Screening crystals that contain aluminium for a target formation energy

This entry records a search among 11 crystals that contain aluminium for one with a formation energy of -0.9850 eV/atom, within 0.0300 eV/atom. Candidates are calculated one after another with PET-MAD-S 1.6, using UPET 0.3.1.

For reference, the table below lists the mean nearest-neighbour distance of every candidate from previous calculations.

<table>
<tr><th>candidate</th><th>structure</th><th>mean nearest-neighbour distance (Å)</th></tr>
<tr><td>AlGa4BN6</td><td>P3m1</td><td>1.8322</td></tr>
<tr><td>AlGaIn2Sn8P4</td><td>P-6m2</td><td>2.8255</td></tr>
<tr><td>Al3In2P4N</td><td>R3m</td><td>2.2827</td></tr>
<tr><td>AlF3</td><td>ReO3 type</td><td>1.7995</td></tr>
<tr><td>Li2Al3Ag3</td><td>Pmmm</td><td>2.6791</td></tr>
<tr><td>AlS</td><td>Pnnm</td><td>2.3013</td></tr>
<tr><td>ZrHfAl4</td><td>F-43m</td><td>2.7822</td></tr>
<tr><td>Al3In2As5</td><td>C2</td><td>2.4928</td></tr>
<tr><td>HfNbAl6</td><td>C2/m</td><td>2.7282</td></tr>
<tr><td>ScAlAg2</td><td>Heusler</td><td>2.8418</td></tr>
<tr><td>Al2In2AsP3</td><td>Pmm2</td><td>2.4374</td></tr>
</table>

The choice is guided by earlier results for crystals that contain aluminium: in these, the formation energy is mostly higher where the mean nearest-neighbour distance is larger.

The first candidate is HfNbAl6, with a formation energy of -0.4424 eV/atom.

This is too high, so a crystal with a smaller mean nearest-neighbour distance is tried next: Al3In2As5, whose mean nearest-neighbour distance is 2.4928 Å. It gives -0.5163 eV/atom.

As the result is too high, the search moves to a smaller mean nearest-neighbour distance, choosing AlS (2.3013 Å). This gives -0.9890 eV/atom.

This is the crystal that matches -0.9850 eV/atom, so the search finishes here.